## Band gap across crystals that contain zirconium and choice of a crystal with the wanted value

Using GPAW with PBE, the band gap was computed candidate by candidate to find which of 10 crystals that contain zirconium comes to 3.0 eV within 0.2 eV. All crystal structures were relaxed beforehand with r2SCAN.

For each candidate, the known mean atomic mass is given in the following table.

```
candidate,structure,mean atomic mass (u)
ZrTiVSi3,Amm2,46
Zr3HfO8,Amm2,48
Sr2ZrHfO6,P4/mmm,54
ZrHfTiS6,P3m1,57
ZrV2W3Si3,Amm2,92
ZrCd3,I4/mmm,107
ZrSi3O8,P-4m2,25
ZrTiSiGe,Pm,60
ZrTiPb2O6,I4mm,65
Zr3HfSe8,P-43m,90
```

The choice of candidates was guided by earlier results for crystals that contain zirconium, in which those with a higher mean atomic mass mostly show a smaller band gap.

To begin, ZrHfTiS6 is taken, giving a band gap of 0.0 eV. Since the value is below the target, the next choice is ZrSi3O8, whose mean atomic mass is lower at 25 u. The result is 4.7 eV. Next, ZrTiVSi3 is chosen, since its mean atomic mass of 46 u lies nearest to 37 u, where a straight line through the last two results meets the target. It gives 0.0 eV. Based on the results so far and the rule guiding the search, the sought crystal should have a mean atomic mass between 25 u and 46 u. None of the untried candidates falls in this interval, so the search ended without a match after three runs. The closest result was that of ZrSi3O8, at 4.7 eV.